For WMoO6 (Amm2), find the biaxial strain in the (001) plane at which the band gap comes to 3.06 eV within 0.02 eV. Each run is a calculation with HSE06@PBE in GPAW. The crystal structures were relaxed beforehand with another method, PBEsol. At settings other than -1.6, -0.8, 0, +0.8 and +1.6 %, no runs are possible.

To begin, 0 % is tried, giving 2.99 eV.

One run cannot tell which way raises the value, so the next is at +0.8 %. It gives 2.89 eV.

Drawing a straight line through the last two results puts the target at about −0.56 %, so −0.8 % is run next and gives 3.07 eV.

This is within the tolerance, so the search ends here.

All runs described above are listed below in the order in which they were made.

```
strain (%)  band gap (eV)
0                    2.99
0.8                  2.89
−0.8                 3.07
```